### On the minimum direct gap of crystals of space group Pm that contain selenium and the search for a target value

Among 11 crystals of space group Pm that contain selenium, we seek one with a minimum direct gap of 0.797 eV within 0.030 eV. The minimum direct gap is calculated for one candidate at a time with PBE+D3(BJ) in VASP. For each candidate, the mean nearest-neighbour distance has been determined in earlier calculations. These values are collected below.

```
candidate     mean nearest-neighbour distance (Å)
Bi2Sb2TeSe4S                               2.8297
Sb8Te3Se9                                  2.7264
Li2H2SeO                                   1.4634
In4Se3S                                    2.6155
Ga4Se3S                                    2.4231
W2Mo2Se5S3                                 2.4553
Sb4TeSeS2I4                                2.7924
Ga4In4Se7S                                 2.5481
Al8Se5S3                                   2.3744
Al4Se3S                                    2.4002
HfPtSe2S2                                  2.4790
```

Among crystals of space group Pm that contain selenium, previous calculations indicate that a larger mean nearest-neighbour distance generally accompanies a smaller minimum direct gap, and the selection is made accordingly.

Calculation of the minimum direct gap of Al8Se5S3, the first candidate, gives 1.200 eV. This result is too high, so a crystal with a larger mean nearest-neighbour distance is chosen next: In4Se3S, with a mean nearest-neighbour distance of 2.6155 Å. It gives 0.380 eV. From a straight line through the last two results, a mean nearest-neighbour distance of about 2.4929 Å is expected to meet the target. The remaining candidate nearest to this is HfPtSe2S2, at 2.4790 Å, giving 0.723 eV. A straight line through the last two results places the target at a mean nearest-neighbour distance of about 2.4496 Å. Among the remaining candidates, W2Mo2Se5S3 (2.4553 Å) comes closest and gives 1.138 eV. The search thus closes without a result. Within the framework of the guiding rule, the results indicate that the wanted crystal should have a mean nearest-neighbour distance from 2.4553 Å to 2.4790 Å, a range that contains none of the untried candidates. The closest result, obtained for HfPtSe2S2, was 0.723 eV.